Selection among crystals that contain platinum by mean nearest-neighbour distance

Candidates are calculated one after another until one has a mean nearest-neighbour distance of 2.73 Å, within 0.02 Å. The pool holds 11 crystals that contain platinum. The method is r2SCAN in VASP.

The candidates and their known mean atomic masses are listed below.

```
candidate,structure,mean atomic mass (u)
PtMo,Pmma,145.5
Fe2PtSi,F-43m,83.7
Pd2Pt2SiGe3,I4mm,106.1
AgPt3,Cu3Au type,173.3
BaPt2B2,I4/mmm,109.8
NiPt,CsCl type,126.9
Al6CoPtRu4,P4/mmm,68.3
AuPt3,Cmmm,195.6
CoNiPtSi3,Pmm2,66.2
NiPtSi2,Pmn2_1,77.5
PdPtBiI,P3m1,159.3
```

Among crystals that contain platinum, a higher mean atomic mass mostly goes with a larger mean nearest-neighbour distance. This rule comes from earlier results. It is used to pick the next candidate. First, Fe2PtSi is calculated. It gives 2.55 Å. The result falls short. Next comes NiPt, with a higher mean atomic mass of 126.9 u. The calculation gives 2.56 Å. This is below the target. The next candidate should have a higher mean atomic mass. The choice is AgPt3 (173.3 u), which gives 2.81 Å. The last two results, joined by a straight line, suggest a mean atomic mass of about 158.5 u. Among those left, PdPtBiI (159.3 u) is closest, and it gives 2.83 Å. The calculation for PdPtBiI did not bring the target closer. Clearly the mean atomic mass does not decide alone. The search continues. Since the result lies above the target, we turn to a crystal with a lower mean atomic mass, namely PtMo (145.5 u), which yields 2.73 Å. This is the crystal sought. The search stops after five runs.